At which biaxial strain in the (001) plane does the volume per atom of CoNi2IrSi4 (Pm) reach 12.831 Å³, within 0.020 Å³? PET-OMat-S calculations in UPET 0.3.1 are used to find out. Calculations are available only at -1.2, 0, +1.2 and +2.4 %.

We start at 0 % and obtain 12.670 Å³. The current value is too low. It is known that stretching a crystal usually gives it more volume. Accordingly, +2.4 % comes next and yields 12.987 Å³. The last two runs, joined by a straight line, point to about +1.2 %. At +1.2 %, the nearest setting available, the result is 12.831 Å³. This is within the tolerance, so the search ends after three runs.